In this part we want to find the pressure at which the Fermi velocity of AlSb (R-3m) reaches 14.10 ×10⁵ m/s, within 0.05 ×10⁵ m/s. To answer this we ran calculations with PBEsol in Quantum ESPRESSO 7.5. The runs were limited to 0, 2, 4 and 6 GPa, so no other settings were available to us.

The first run, at 0 GPa, gives 13.37 ×10⁵ m/s. The value from the first run, at the extreme setting, was too low. With only one direction left to go, we moved on to 4 GPa. This run gave 14.07 ×10⁵ m/s. We stopped here, since this result is within the tolerance. In total the search took two runs.